Choosing the biaxial strain in the (110) plane to tune the in-plane stress of InP (zinc blende)

We searched for the biaxial strain in the (110) plane that brings the in-plane stress of InP (zinc blende) to 2.27 GPa within 0.20 GPa, using MACE-MPA-0 in MACE 0.3.16. The possible settings are -2, -1, +1 and +2 %, and no others.

The first run, at +1 %, gives 1.21 GPa. +2 % is run next, because the value is too low and more stretching needs more tensile stress. It gives 2.37 GPa. That matches 2.27 GPa within tolerance, so the search stops here, after two runs. An interpolated setting of about +1.91 % would give exactly 2.27 GPa.